At which pressure does K2BaGeO4 (I-4) attain a volume per atom of 16.9 Å³ (tolerance 0.2 Å³)? This is addressed with WC calculations performed in SIESTA. Calculations are available only at the following settings: 0, 3, 6 and 12 GPa.

At 0 GPa, the initial calculation yields 19.7 Å³. The result so far is too high. Given that pressure lowers the volume per atom, 6 GPa is chosen next and yields 16.8 Å³. With this result inside the tolerance, the search concludes after two runs.